Strain along [0001] under uniaxial stress as a handle on the density of ZnNi4 (R-3m)

So, for ZnNi4 (R-3m), we're looking for the strain along [0001] under uniaxial stress where the density comes out at 8.797 g/cm³, within 0.005 g/cm³. Each run is a MACE-MPA-0 calculation in MACE. Our options for the calculation are -2.4, -1.6, -0.8 and 0 %. Any answer has to be one of these.

At 0 %, the first calculation comes out at 8.764 g/cm³.

So far the result is too low. We know that stretching a crystal usually lowers its density. That points us to −1.6 %, which comes out at 8.835 g/cm³.

If the change were linear, the target would be at about −0.74 %. Nearest to that is −0.8 %, and the run there gives 8.800 g/cm³.

That is within the tolerance, so we stop.

All the runs just described are collected below, in the order they were carried out.

| strain (%) | density (g/cm³) |
|---|---|
| 0 | 8.764 |
| −1.6 | 8.835 |
| −0.8 | 8.800 |